This section determines the biaxial strain in the (010) plane for which the mean nearest-neighbour distance of TaNbP2 (Pmm2) is 2.4981 Å within 0.0008 Å. All runs use PBEsol in VASP 6.6.1. Runs are available at -1.5, -1, -0.5 and 0 % and at no intermediate or further settings.

At 0 %, the first calculation gives 2.5138 Å. So far the result is too high. From physics, stretching a crystal usually moves its atoms apart. Accordingly, −0.5 % was run next, and it gave 2.5085 Å. A linear estimate from the last two results gives about −1.48 %. The closest setting that can be used is −1.5 %, and it gives 2.4983 Å. This meets the target within the tolerance. The search stops here, with three runs made in total.

The runs described above are listed in the following table in order of execution.

```
strain (%)  mean nearest-neighbour distance (Å)
0                                        2.5138
−0.5                                     2.5085
−1.5                                     2.4983
```